Out of 12 point defects in crystals that contain oxygen, we look for a crystal whose change in volume per atom comes to 2.02 %, allowing 0.10 %. Its change in volume per atom is computed candidate by candidate with r2SCAN+rVV10 in the unnamed plane-wave code.

The distance to the site's neighbours of every candidate is already known from earlier calculations, as the following table shows.

| candidate | crystal structure | defect | mean distance to neighbours (Å) |
|---|---|---|---|
| SrTiO3 | I4/mcm | Li-doped, cell of 40 atoms | 2.04 |
| LuScAl2O6 | P-3m1 | N-doped, cell of 30 atoms | 1.87 |
| Ta2VO6 | P4_2/mnm | Bi-doped, cell of 36 atoms | 2.28 |
| MoO3 | P2_1/m | 25% Bi | 2.06 |
| GeO2 | P4_12_12 | Co-doped, cell of 24 atoms | 1.78 |
| La2Ti2O7 | Cmc2_1 | 7.14% As | 2.51 |
| ScVO4 | I4_1/amd | Hf-doped, cell of 48 atoms | 1.93 |
| AlBO3 | R-3c | Zn-doped, cell of 40 atoms | 2.04 |
| ZnO | wurtzite | Pt-doped, cell of 36 atoms | 2.16 |
| Si2N2O | Cmc2_1 | Mn-doped, cell of 40 atoms | 1.82 |
| NbGaO4 | C2/m | 25% Zn | 2.03 |
| HfSiO4 | I4_1/amd | V-doped, cell of 48 atoms | 1.75 |

The choice of candidates is guided by what earlier results show for point defects in crystals that contain oxygen, namely that those with a larger distance to the site's neighbours mostly have a larger change in volume per atom.

1. Our first calculation is for N-doped LuScAl2O6, and it returns a change in volume per atom of 0.74 %.
2. Since the value lies below the target, we turn to a crystal with a larger distance to the site's neighbours, namely Hf-doped ScVO4 with 1.93 Å, and obtain 2.02 %.

This crystal is therefore the one the search was looking for.